The task is to determine the biaxial strain in the (001) plane that brings the maximum zone-centre phonon frequency without LO shift of Be2GeSnAs4 (I-4) to 517.9 cm⁻¹ within 2.0 cm⁻¹. All runs use r2SCAN in the unnamed plane-wave code. Calculations can be carried out for -1, 0, +1 and +2 % only, and at no other setting.

A first calculation at -1 % returns 550.5 cm⁻¹. The extreme setting used first gave a value above the target, so the search continues on one side only, with +1 %. The result is 529.8 cm⁻¹. The last two runs, joined by a straight line, give an estimate of about +2.1 %. The next run is at +2 %, the nearest setting available, and gives 519.2 cm⁻¹. The result meets the target of 517.9 cm⁻¹ within tolerance. The search ends after three runs.

Runs described above, in the order in which they were made:

```
strain (%),"max. phonon at Γ, no LO shift (cm⁻¹)"
-1,550.5
1,529.8
2,519.2
```